The aim is to find which of 11 crystals of space group R-3c has a minimum direct gap of 5.431 eV, within 0.200 eV, calculating one candidate at a time with HSE06 in VASP. Before these calculations, all structures were relaxed with PBE. The table gives the known mean atomic mass of every candidate.

| candidate | mean atomic mass (u) |
|---|---|
| YScO3 | 36.37 |
| Al2S3 | 30.03 |
| YGaO3 | 41.33 |
| LaCrO3 | 47.78 |
| AlF3 | 20.99 |
| YAlO3 | 32.78 |
| Al2O3 | 20.39 |
| InF3 | 42.95 |
| YFeO3 | 38.55 |
| In2O3 | 55.53 |
| ScF3 | 25.49 |

Guiding the choice is a rule from earlier results for crystals of space group R-3c: as mean atomic mass rises, minimum direct gap mostly falls.

A first calculation on YAlO3 yields 6.794 eV.

Since the result is above the target, YFeO3 is chosen next for its higher mean atomic mass of 38.55 u. Its result is 3.490 eV.

Next, YScO3 is chosen, since its mean atomic mass of 36.37 u lies nearest to the 35.16 u given by a straight line through the last two results. It gives 5.390 eV.

Here the result is within the tolerance around the target 5.431 eV, so this is the crystal sought.